I looked for a density of states near the Fermi level of 0.59 states/eV per atom, within 0.02 states/eV per atom, among 12 films that contain niobium. Each candidate was calculated in turn, using PBEsol in the unnamed plane-wave code. From earlier calculations, the candidates have the following mean nearest-neighbour distances.

| candidate | crystal structure | film | mean nearest-neighbour distance (Å) |
|---|---|---|---|
| NbW8(100) | I4/mmm | 4.8 Å | 2.6263 |
| TaNbC2(11-20) | R-3m | 4.7 Å | 2.1610 |
| NbNiSi(110) | half-Heusler | 9.9 Å | 2.3735 |
| HfNbCN(11-20) | R3m | 7.9 Å | 2.1152 |
| NbCo6Ge6(10-11) | P6/mmm | 7.5 Å | 2.3796 |
| TaNbIr2(101) | – | 9 Å, Ta at the surface | 2.6843 |
| NbMoN2(11-20) | P-6m2 | 7.2 Å | 2.0949 |
| Nb2N(10-10) | P-31m | 13.7 Å | 2.1110 |
| TaNb2VRu4(010) | – | 12 Å, V at the surface | 2.5563 |
| Nb2Al3Ni(10-10) | P6_3/mmc | 13.3 Å | 2.5526 |
| NbNi4P2(001) | P4_2/mnm | 8.8 Å | 2.2539 |
| Nb4Sn3(101) | I4/mmm | 3.5 Å | 2.6900 |

Among films that contain niobium, a larger mean nearest-neighbour distance mostly goes with a higher density of states near the Fermi level. That guides the choice here. The first run was for NbW8(100). It gave a density of states near the Fermi level of 1.61 states/eV per atom. The result was above the target. So I went to a smaller mean nearest-neighbour distance and chose NbMoN2(11-20) (2.0949 Å). That gave 0.50 states/eV per atom. A straight line through the two latest results hits the target at a mean nearest-neighbour distance of about 2.1380 Å. The best match left is HfNbCN(11-20), at 2.1152 Å, and it gave 0.42 states/eV per atom. HfNbCN(11-20) went the wrong way, despite the rule of thumb. Mean nearest-neighbour distance clearly isn't the whole story. The search continued. To bring the value up, a larger mean nearest-neighbour distance was needed. NbNi4P2(001), at 2.2539 Å, was calculated and returned 0.79 states/eV per atom. A linear estimate from the last two results points to a mean nearest-neighbour distance near 2.1789 Å. The closest remaining candidate is TaNbC2(11-20) (2.1610 Å). The result was 0.59 states/eV per atom. That matches 0.59 states/eV per atom within the tolerance. This is the one. It took five runs.